Which strain along [110] under uniaxial stress gives AlGaCo2 (P4/mmm) the required mean nearest-neighbour distance

PBEsol calculations in VASP locate the strain along [110] under uniaxial stress that gives AlGaCo2 (P4/mmm) a mean nearest-neighbour distance of 2.4375 Å, within 0.0006 Å. The setup permits calculations at 0, +1, +2 and +3 % and at no other settings.

The first run, at 0 %, gives 2.4505 Å. The search opens at the extreme end of the range, and the result there is too high. That leaves settings on one side only. We run +2 % next and obtain 2.4417 Å.

The linear estimate from the last two runs puts the target near +3.0 %. We run the closest setting, +3 %, and get 2.4377 Å. The result lies within the tolerance, which ends the search after three runs.